We ask at which pressure the lattice parameter a of WO3 (P6/mmm) reaches 7.429 Å, within 0.010 Å, and answer this with SevenNet-0 calculations in SevenNet. No settings other than 0, 5, 10, 15 and 20 GPa were considered in the runs.

A first calculation at 0 GPa gives a value of 7.506 Å. The current value is too high, and the physics offers a clear guide here: pressure usually shortens the lattice parameters. Following this, the search turns to 10 GPa, where the value is 7.354 Å. A straight line through the last two runs reaches the target at about 5.1 GPa. The nearest available setting is 5 GPa, which gives 7.426 Å. The value falls within the tolerance, and the search stops here, having used three runs.